Calculations with r2SCAN+rVV10 in VASP 6.6.1 are used to search 14 crystals that contain rubidium for a mean nearest-neighbour distance of 2.9503 Å, within 0.0600 Å. One candidate is calculated at a time.

Each candidate is listed below together with its known mean atomic mass.

```
candidate	mean atomic mass (u)
Rb2Te (antifluorite)	99.5
RbCdCl3 (cubic perovskite)	60.8
RbKW2O6 (Fm-3m)	58.8
RbOs2Se6 (Fd-3m)	104.4
RbBi2 (cubic Laves)	167.8
Rb2SnBr6 (Fm-3m)	85.5
RbNaTa2O6 (Amm2)	56.6
Rb2TeBr6 (Fm-3m)	86.4
RbOs2S6 (Fd-3m)	73.1
RbWO3 (cubic perovskite)	63.5
RbH (rock salt)	43.2
RbOs2C6 (Fd-3m)	59.8
RbOs2O6 (Fd-3m)	62.4
Rb2PtH4 (I4/mmm)	52.9
```

Within crystals that contain rubidium, earlier results show a larger mean nearest-neighbour distance for most of those with a higher mean atomic mass. This serves as a guide in choosing among the candidates.

The search begins with RbOs2S6. Its mean nearest-neighbour distance is calculated as 2.4578 Å. The result lies below the target, so Rb2Te is taken next because of its higher mean atomic mass of 99.5 u. It gives 3.6764 Å. A straight line through the last two results puts the target at a mean atomic mass of about 83.8 u. Of the remaining candidates, Rb2SnBr6 comes nearest (85.5 u), and it gives 2.8637 Å. A linear estimate from the last two results places the target near a mean atomic mass of 87.0 u. The closest remaining candidate is Rb2TeBr6, at 86.4 u. Its result is 2.9462 Å. The target is met by Rb2TeBr6, at 2.9462 Å. In total, four runs were required.